# Which of the crystals that contain indium has the wanted formation energy: work so far

Among 9 crystals that contain indium, we want one with a formation energy of -0.3227 eV/atom, accepting a deviation of up to 0.0100 eV/atom. The candidates are run one by one with PET-MAD-S 1.6+D3(BJ) in UPET. We start from the volume per atom of each candidate, which earlier calculations provide:

| candidate | volume per atom (Å³) |
|---|---|
| Ga5InN6 (P31m) | 11.89 |
| Al2InP3 (I-4m2) | 21.83 |
| AlInAsP (P3m1) | 23.94 |
| In6SbAs5 (P3m1) | 28.99 |
| In3AsP2 (Imm2) | 26.21 |
| AlIn2BP4 (Cm) | 20.27 |
| AlGaIn4As6 (Cm) | 26.03 |
| Be2InN2Cl (P-6m2) | 10.95 |
| AlGaIn2Sb4 (I-42m) | 31.49 |

Among crystals that contain indium, a larger volume per atom has mostly gone together with a higher formation energy in earlier results. That trend helps decide which candidate to try next.

Our first calculation was for AlGaIn2Sb4. Its formation energy is -0.1959 eV/atom. The target lies lower, so we went to a crystal with a smaller volume per atom: AlGaIn4As6, at 26.03 Å³, which gives -0.4100 eV/atom. From a linear estimate through the last two points, the target corresponds to a volume per atom near 28.26 Å³. The closest candidate left is In6SbAs5, at 28.99 Å³, which yields -0.3291 eV/atom. That matches the target of -0.3227 eV/atom within the tolerance, and the search ends after three runs.